The biaxial strain in the (100) plane at which the density of TaVMoO8 (Cm) reaches 5.207 g/cm³, within 0.010 g/cm³, is sought here by calculations with PET-OMat-S in UPET 0.3.1. The settings considered here are restricted to -4.5, -3, -1.5 and 0 %.

An initial run is made at 0 % and results in 5.003 g/cm³.

It is known that stretching a crystal usually lowers its density. With the current value too low, the calculation was therefore repeated at −1.5 %, which yielded 5.104 g/cm³.

A straight line through the last two runs reaches the target at about −3.0 %. The nearest available setting, −3 %, gives 5.202 g/cm³.

The target is thus reached within the tolerance, and the search was completed after three runs.